The task is to find the pressure at which the change in volume per atom of O (C2/m) reaches −7.47 %, within 0.50 %. PBEsol+D3(BJ) calculations in SIESTA 5.4.2 provide the answer. The available runs cover 1.5, 3, 4.5 and 6 GPa and no settings in between.

The search begins at 6 GPa, which gives −16.98 %. Because the first run sits at an end of the range and falls short, the search continues on the one remaining side. Setting 3 GPa follows and yields −11.62 %. A straight line through the last two runs reaches the target at about 0.7 GPa. The nearest available setting is 1.5 GPa, which gives −7.40 %. That result meets the tolerance, and the search ends after three runs.